This search covers 13 crystals of three elements. The target is a minimum direct gap of 0.83 eV, within 0.20 eV, calculated with LDA in VASP for one candidate at a time. Before these calculations, the structures were relaxed with r2SCAN, which is not the method used here. The mean atomic mass is already known for each candidate and is listed below.

```
candidate,structure,mean atomic mass (u)
AlB2Sb3,C222_1,68.98
Pb3Se2S,Immm,135.27
AlBAs2,Cm,46.91
Cs3ZnBr5,I4/mcm,95.96
HfTiO4,Cm,48.39
BiPO4,Cmcm,50.66
SrZnF4,Cmc2_1,38.17
Ca2SiO4,P-3m1,24.61
NaMgF3,cubic perovskite,20.86
Li2PbF6,P321,37.23
HfSnS4,Cm,70.91
TaNbO5,P2/m,50.55
Ca3V2O8,C2/m,26.93
```

The choice is guided by earlier results for crystals of three elements: in these, a higher mean atomic mass mostly accompanies a smaller minimum direct gap.

For the first candidate, Ca2SiO4, the minimum direct gap is found to be 4.07 eV.

This is too high, so a crystal with a higher mean atomic mass is taken next: HfSnS4, whose mean atomic mass is 70.91 u. It gives 0.72 eV.

This crystal is the one sought, and the search ends here.